Which of 8 crystals of the CsCl type has a Debye temperature of 257.4 K, within 10.0 K? We calculate the Debye temperature one candidate at a time with vdW-DF-cx in SIESTA. We already have the mean nearest-neighbour distance of every candidate from earlier calculations. The table shows them.

```
candidate	mean nearest-neighbour distance (Å)
AlCo	2.46
VRu	2.58
VFe	2.47
VMn	2.46
LuAu	3.01
FeRh	2.58
TaNb	2.84
MnCo	2.44
```

Earlier results for crystals of the CsCl type show that a larger mean nearest-neighbour distance mostly goes with a lower Debye temperature. This guides the choice. We start with FeRh, which gives 395.8 K. Above target. TaNb has a larger mean nearest-neighbour distance, 2.84 Å, and gives 252.3 K. That matches 257.4 K. The search ends after two runs.